The question was which biaxial strain in the (001) plane gave Sn5SeS4 (Immm) a strain normal to the plane of 1.0 %, within 0.2 %. It was answered with calculations using PBE in VASP. Runs were possible only at the following settings: -2, -1, +1 and +2 %.

The first run, at -2 %, gave 1.5 %.

At this point the result was too high. It is known that a crystal that is stretched in a plane usually gets thinner across it. The search therefore moved to -1 %, which gave 0.7 %. The workflow stopped without success. Neither -2 % nor -1 %, adjacent among the available settings, gave a result within the tolerance, although the target of 1.0 % lay between them. -1 % was the closer, giving 0.7 %. A linear estimate put the matching setting at about -1.4 %.